The question here is at which strain along [100] under uniaxial stress the density of PdPt3Si4 (P-1) reaches 11.396 g/cm³, within 0.008 g/cm³. We answer it with PBEsol calculations in the unnamed plane-wave code. The calculations are restricted to the following settings: -4.5, -3, -1.5 and 0 %.

At 0 %, the starting point, the result is 11.280 g/cm³. Because stretching a crystal usually lowers its density, a result that is too low tells us which side of the range to try next. We therefore choose −1.5 % and obtain 11.338 g/cm³. Based on a linear estimate through the last two runs, the target should lie at about −3.0 %. At −3 %, the nearest available setting, the result is 11.397 g/cm³. This is within the tolerance, and the search ends with three runs in total.